The aim is the biaxial strain in the (0001) plane that brings the mean nearest-neighbour distance of AlInAs2 (R3m) to 2.5366 Å within 0.0006 Å. The calculations use MACE-MPA-0 in MACE. Calculations are available only at -0.5, 0, +0.5 and +1 %.

The calculation at -0.5 %, the starting point, gives 2.5326 Å.
The value so far is too low. Since stretching a crystal usually moves its atoms apart, the next run used 0 %, which gave 2.5365 Å.
With this, the search for 2.5366 Å is complete after two runs.